# Crystals of space group P6_3/mmc: looking for a given minimum direct gap

Out of 12 crystals of space group P6_3/mmc, we want one whose minimum direct gap comes to 5.07 eV, with a tolerance of 0.10 eV. The minimum direct gap is computed with revPBE in SIESTA 5.4.2, one candidate after another. From earlier calculations we already know the mean nearest-neighbour distance of every candidate. The values are collected here:

| candidate | mean nearest-neighbour distance (Å) |
|---|---|
| Hf2SN2 | 2.272 |
| NaNbS2 | 2.610 |
| K3P | 3.356 |
| AlBiO3 | 2.001 |
| SrTiO3 | 2.117 |
| YAlO3 | 1.958 |
| CuScO2 | 1.941 |
| LuAlO3 | 1.955 |
| Si | 2.380 |
| ScN | 2.165 |
| K3Sb | 3.605 |
| C | 1.554 |

Among crystals of space group P6_3/mmc, a larger mean nearest-neighbour distance mostly goes with a smaller minimum direct gap, according to earlier results. That helps us decide which candidate to try. The first candidate is AlBiO3, and its minimum direct gap comes out as 1.62 eV. Too low. We pick C, whose mean nearest-neighbour distance is smaller at 1.554 Å, and obtain 5.02 eV. This is the one we were looking for, found after two runs.